Here the question is which of 12 crystals of space group I4/mmm reaches an elastic constant C11 of 391.2 GPa, within 10.0 GPa. The candidates are calculated with PET-OMat-S in UPET, one at a time.

The table below lists the mean nearest-neighbour distance of each candidate, taken from earlier calculations.

```
candidate,mean nearest-neighbour distance (Å)
CoAgSn,2.65
ZrV2C3,2.06
Ti2VCN2,2.09
FeCo2Ni2,2.47
Zn2AlCo3,2.48
NiCuSn,2.56
Y2In3N5,2.32
ThAl8Ni4,2.61
Ga2Fe9Si,2.45
Cs5Cd2As3,3.42
CoNi3,2.48
Zr2Nb3N5,2.23
```

Since earlier results for crystals of space group I4/mmm show that a larger mean nearest-neighbour distance mostly goes with a lower elastic constant C11, we can use the mean nearest-neighbour distance to guide the choice.

1. For the first candidate, CoAgSn, the elastic constant C11 is 124.4 GPa.
2. As the value falls short of the target, a crystal with a smaller mean nearest-neighbour distance is chosen next. This is ZrV2C3, at 2.06 Å, and the result is 461.2 GPa.
3. A straight line through the last two results puts the target at a mean nearest-neighbour distance of about 2.18 Å. Of the remaining candidates, Zr2Nb3N5 comes nearest, with 2.23 Å, and gives 396.0 GPa.

With this result the search ends: this crystal is the one that was looked for.